### Adjusting biaxial strain in the (111) plane to reach a chosen band gap in CeO2 (fluorite)

Task: find the biaxial strain in the (111) plane at which the band gap of CeO2 (fluorite) reached 2.179 eV, within 0.005 eV. Calculations were run with MS2 in GPAW. The crystal structures had been relaxed with PBEsol before these calculations. We could run the calculations at -2, -1, 0, +1 and +2 %, and at no other settings.

Run 1 was made at 0 % and gave 2.211 eV. Too high. With only one point the direction was not known, so a second run followed at -2 %, giving 2.261 eV.

A straight line through the last two runs reached the target at about +1.3 %. The nearest available setting was +1 %, which gave 2.182 eV. The search ended here, since the result was inside the tolerance. Total: three runs.

Each run described above is listed here in the order it was done.

```
strain (%)  band gap (eV)
0                   2.211
-2                  2.261
1                   2.182
```